### Screening crystals that contain cadmium for a target effective electron mass

Which of 12 crystals that contain cadmium reaches an effective electron mass of 0.055 mₑ, within 0.007 mₑ? Candidates are calculated one after another with PBEsol in VASP 6.6.1.

The table lists the band gap of every candidate, taken from earlier calculations.

```
candidate            band gap (eV)
MgCd4Se5 (I-4m2)             0.808
Mg3ZnCd4Te8 (I-4m2)          1.184
Mg3CdH2F6 (C2/m)             4.852
ZnCd3Te3S (R3m)              0.602
Zn3CdS4 (P-43m)              1.717
Cd3TeSeS (Pmm2)              0.371
BeCd2SeS2 (P3m1)             0.878
Be2CdN2 (P-3m1)              1.306
Al2CdTe4 (P-42m)             1.428
AlGa2Cd3As3Se3 (Cm)          0.471
Mg3Zn2CdSe6 (P3m1)           1.218
Mg3Cd3P4 (P-42m)             0.411
```

The choice is guided by earlier results for crystals that contain cadmium: where the band gap is larger, the effective electron mass is mostly larger as well.

Mg3Cd3P4 is calculated first and gives 0.072 mₑ.

The value is too high. Cd3TeSeS, whose band gap is smaller at 0.371 eV, gives 0.059 mₑ.

With this result inside the tolerance, this crystal is the answer. The search ends.